**Finding the biaxial strain in the (100) plane at which InAg2 (Pmm2) reaches the wanted density**

The task is to find the biaxial strain in the (100) plane giving InAg2 (Pmm2) a density of 8.840 g/cm³, to within 0.020 g/cm³. Runs are done with PBE in VASP 6.6.1. Runs are possible only at -1.2, 0, +1.2 and +2.4 %.

We start at 0 % and obtain 9.054 g/cm³. So far the result is too high, and stretching a crystal usually lowers its density. The search therefore moves to +2.4 %, giving 8.850 g/cm³. This is within tolerance of the target, so the search ends.